At which biaxial strain in the (001) plane does the minimum direct gap of ZrHfSi2O8 (I-4m2) reach 5.09 eV, within 0.02 eV? LDA calculations in GPAW with local orbitals answer this. The geometries were relaxed with PBEsol prior to these calculations. Calculations are available only at -4.5, -3, -1.5 and 0 %.

The search begins at 0 % with a result of 4.89 eV.

Because the first run, at the end of the range, gave too low a value, all remaining candidates lie on one side. The next is -1.5 %, with a result of 5.09 eV. The result meets the target of 5.09 eV within the tolerance. The search is complete.